The aim is to find which of 12 crystals of four elements has a mean nearest-neighbour distance of 2.527 Å, within 0.020 Å. The mean nearest-neighbour distance is calculated with MACE-MPA-0 in MACE, one candidate at a time.

The mean atomic mass of each candidate is known beforehand and appears in the table below.

<table>
<tr><th>candidate</th><th>structure</th><th>mean atomic mass (u)</th></tr>
<tr><td>MgZnCd2O4</td><td>Pmmm</td><td>47</td></tr>
<tr><td>MgZn2Hg2O5</td><td>C2/m</td><td>64</td></tr>
<tr><td>RuOs3GeSn3</td><td>P1</td><td>138</td></tr>
<tr><td>TiSiGeO6</td><td>P2</td><td>27</td></tr>
<tr><td>TaVCN</td><td>Cm</td><td>64</td></tr>
<tr><td>LiInTl2Cl6</td><td>P-3m1</td><td>74</td></tr>
<tr><td>CoNi2PdSi8</td><td>Cm</td><td>42</td></tr>
<tr><td>Al3NiCuIr</td><td>P4mm</td><td>66</td></tr>
<tr><td>HfNbSn2O6</td><td>P4/mmm</td><td>60</td></tr>
<tr><td>LuGaFeO4</td><td>R3m</td><td>52</td></tr>
<tr><td>ZrHfCoP</td><td>P2_1/m</td><td>90</td></tr>
<tr><td>Ta2NbSi3Ge3</td><td>C2</td><td>84</td></tr>
</table>

Previous work on crystals of four elements indicates that a higher mean atomic mass usually accompanies a larger mean nearest-neighbour distance. This relation helps decide which candidate to try next.

For CoNi2PdSi8, the first candidate, the result is 2.339 Å. The value is below the target. The next candidate therefore has a higher mean atomic mass: HfNbSn2O6, at 60 u, gives 2.220 Å. The result for HfNbSn2O6 moved away from the target, contrary to the rule of thumb, so the mean atomic mass is evidently not all that counts. The search continues. As the result falls short of the target, we turn to a crystal with a higher mean atomic mass, namely Ta2NbSi3Ge3 (84 u), which yields 2.642 Å. Joining the last two results with a straight line points to a mean atomic mass of about 77 u. Among those still untried, LiInTl2Cl6 (74 u) is nearest, and its result is 2.703 Å. The calculation for LiInTl2Cl6 did not follow the rule of thumb, as its result lies further from the target. The mean atomic mass is thus only a rough guide, and the search proceeds. As the result exceeds the target, we turn to a crystal with a lower mean atomic mass, namely MgZn2Hg2O5 (64 u), which yields 2.150 Å. A straight line through the last two results puts the target at a mean atomic mass of about 71 u. Of the candidates left, Al3NiCuIr (66 u) comes nearest, and it gave 2.540 Å. This crystal meets the requirement, and the search is complete after six runs.